The question here is which biaxial strain in the (001) plane gives Co2CuS4 (spinel) a density of 4.87 g/cm³, within 0.01 g/cm³. I calculated it with PBE in VASP 6.6.1. The only settings available for runs are -0.8, 0, +0.8 and +1.6 %.

Starting at 0 %, I get 4.83 g/cm³.
The result so far is too low. Since stretching a crystal usually lowers its density, I moved to -0.8 %, which gives 4.87 g/cm³.
This lies within the tolerance, which ends the search after two runs.